Finding the strain along [110] under uniaxial stress at which Ba2Hf2SO5 (I4/mmm) reaches a target minimum direct gap

The minimum direct gap of Ba2Hf2SO5 (I4/mmm) should come to 2.00 eV, within 0.01 eV. Calculations in SIESTA 5.4.2 with PBE show at which strain along [110] under uniaxial stress this happens. Runs are possible only at -2.25, -1.5, -0.75 and 0 %.

The first try uses 0 % and yields 2.11 eV. The first run uses the setting at one end of the range and gives a value that is too high. Only settings on one side remain, so -0.75 % comes next. It gives 2.07 eV. The last two runs, joined by a straight line, point to about -2.06 %. The next run, at -2.25 %, the nearest available setting, gives 2.00 eV. The value falls within the tolerance. No further run is needed.